## Locating a target minimum direct gap among crystals with the rock-salt structure

The question here is which of 12 crystals with the rock-salt structure has a minimum direct gap of 2.990 eV, within 0.300 eV. The minimum direct gap is calculated with HSE06@PBE in GPAW 26.7.0, one candidate at a time. These calculations start from structures previously relaxed with LDA.

For each candidate, the mean atomic mass is known in advance, as listed here.

| candidate | mean atomic mass (u) |
|---|---|
| MgO | 20.2 |
| KF | 29.0 |
| NaF | 21.0 |
| AgI | 117.4 |
| PbSe | 143.1 |
| LiF | 13.0 |
| SrO | 51.8 |
| BaSe | 108.2 |
| BaTe | 132.5 |
| BaS | 84.7 |
| BaO | 76.7 |
| CaO | 28.0 |

Earlier results for crystals with the rock-salt structure show that those with a higher mean atomic mass mostly have a smaller minimum direct gap. This guides the choice of the next candidate.

Starting with BaO, we obtain 3.380 eV. The value lies above the target, so the next candidate should have a higher mean atomic mass. We choose BaS (84.7 u) and obtain 3.124 eV. This settles the question: BaS gives 3.124 eV, close enough to 2.990 eV, after two runs.